The aim here is to find the pressure at which Al2Pt (antifluorite) has a lattice parameter a of 5.8106 Å, give or take 0.0030 Å, using calculations with EAM in LAMMPS. Any answer has to come from a short list, since runs are available at 0, 1.5, 3 and 4.5 GPa and nowhere in between.

The first run, at 0 GPa, gives 5.8747 Å. Because pressure usually shortens the lattice parameters, a value that is too high points towards 1.5 GPa. Running that setting yields 5.8513 Å. A straight line through the last two runs reaches the target at about 4.1 GPa. The nearest available setting is 4.5 GPa, which gives 5.8101 Å. The result is within the tolerance, so the search finishes after three runs.

The table below lists every calculation described above, in the order in which it was carried out.

| pressure (GPa) | a (Å) |
|---|---|
| 0 | 5.8747 |
| 1.5 | 5.8513 |
| 4.5 | 5.8101 |